The question now is which of 8 crystals that contain gallium has a formation energy of -1.2856 eV/atom, to within 0.0400 eV/atom. I calculate the formation energy with PBEsol in ABINIT, one candidate at a time. Earlier calculations give me the volume per atom for each candidate, as follows.

| candidate | structure | volume per atom (Å³) |
|---|---|---|
| ScAl2GaN4 | P3m1 | 11.6 |
| ZnGa2Te4 | I-4 | 29.6 |
| Al2GaSbP2 | P3m1 | 23.0 |
| AlGaPN | Pmn2_1 | 15.2 |
| Al2GaSb2P | P3m1 | 25.9 |
| Ba2TaGaO6 | Fm-3m | 12.9 |
| YGaN2 | P3m1 | 14.6 |
| GaInCu2O4 | P2/m | 12.2 |

For crystals that contain gallium, I know from earlier results that the formation energy mostly rises with the volume per atom. Where I need a higher formation energy, I pick a candidate whose volume per atom is larger.

My first choice is Al2GaSbP2, with a result of -0.3029 eV/atom. Too high, then. I move to AlGaPN, whose volume per atom is smaller at 15.2 Å³, and get -0.4765 eV/atom. That is too high, so I turn to a crystal with a smaller volume per atom: GaInCu2O4, at 12.2 Å³. It gives -1.2252 eV/atom. Drawing a straight line through the two latest points, I expect the target at a volume per atom of about 12.0 Å³. I take ScAl2GaN4, at 11.6 Å³, the nearest one left, and obtain -1.2970 eV/atom. The result lies within the tolerance of the target, which makes this the crystal I wanted.